# Finding the strain along [100] under uniaxial stress that gives CoPd5Si2Ge (Amm2) a chosen volume per atom

This search looks for the strain along [100] under uniaxial stress at which the volume per atom of CoPd5Si2Ge (Amm2) equals 14.276 Å³, to within 0.004 Å³. All runs are done with PET-OMat-S in UPET. A run can be set up at -3, -2, -1 and 0 %, but not at any other setting.

The first run, at -3 %, gives 14.188 Å³. So far the result is too low. It is known that stretching a crystal usually gives it more volume. This points to -2 % as the next setting, which gives 14.213 Å³. A straight line through the last two runs reaches the target at about +0.5 %. The nearest available setting is 0 %, which gives 14.277 Å³. That lies within the tolerance around the target of 14.276 Å³. The search stops here.